We searched 9 crystals that contain lithium for one with an elastic constant C11 of 274.55 GPa (within 8.00 GPa). Candidates were calculated one after another with PET-OMat-S in UPET 0.3.1. Each candidate's volume per atom had been calculated earlier. These values are given below.

| candidate | volume per atom (Å³) |
|---|---|
| Li2TaSbO6 (R-3) | 10.796 |
| Li2AlPt (F-43m) | 13.804 |
| LiAgSi2B2 (P-3m1) | 13.681 |
| LiYS2 (R-3m) | 20.405 |
| Li2CoCuO4 (I-4m2) | 8.642 |
| LiNd2AgSb4 (P-4m2) | 25.777 |
| LiAlAuPb (F-43m) | 21.172 |
| SrLi2Ga (R-3m) | 24.644 |
| Li2TaAsO6 (P4/m) | 10.505 |

Earlier results had shown that, for crystals that contain lithium, the volume per atom and elastic constant C11 mostly move in opposite directions, a larger volume per atom going with a lower elastic constant C11. This informed the choice.

For LiAgSi2B2, the first candidate, the result was 223.89 GPa. Since the result was too low, we chose Li2TaAsO6, with a smaller volume per atom (10.505 Å³). Its result was 275.38 GPa. The result was within the tolerance, and the search ended with this crystal.